Setting the volume per atom of BaTiO3 (cubic perovskite) with the uniaxial strain along z: a worked example

Our task concerns BaTiO3 (cubic perovskite). We look for the uniaxial strain along z at which its volume per atom is 12.67 Å³, within 0.02 Å³. The calculations use PBEsol and run in the unnamed plane-wave code. Only the following settings can be chosen for a run: 0, +0.6, +1.2, +1.8, +2.4 and +3 %.

Our starting point is 0 %. There the calculation gives 12.51 Å³. The current value is too low. Here the physics helps, since stretching a crystal usually gives it more volume. The next setting is therefore +1.2 %. It gives 12.66 Å³. We have hit the target within the tolerance. The search is over.